At what pressure does the mean nearest-neighbour distance of LiNbO2 (P6_3/mmc) reach 2.109 Å, within 0.001 Å? Calculations with PBE+SOC in the unnamed code answer this. The choice of setting is limited to 0, 1.5, 3 and 4.5 GPa.

The first run, at 0 GPa, gives 2.135 Å. So far the result is too high. Since pressure usually brings the atoms closer together, the search moves to 1.5 GPa. The value there is 2.126 Å. A linear estimate from the last two runs puts the target near 4.3 GPa. The run is made at 4.5 GPa, the closest available setting. The result is 2.109 Å. This is within the tolerance of the target. The search ends.